At which pressure does the Fermi velocity of Pt (fcc) reach 4.457 ×10⁵ m/s, to within 0.006 ×10⁵ m/s? Calculations with PBEsol in FLEUR can answer that. Not every setting is open to calculation. Runs can be carried out at 0, 1.5, 3, 4.5 and 6 GPa only.

A first calculation is made at 1.5 GPa. It returns 4.424 ×10⁵ m/s. With the value too low and no direction yet known, the next calculation goes to 4.5 GPa. It returns 4.487 ×10⁵ m/s. The last two points, joined by a straight line, suggest about 3.1 GPa. Taking the nearest setting, 3 GPa, the result is 4.456 ×10⁵ m/s. That meets the target within the tolerance, so no further runs are needed.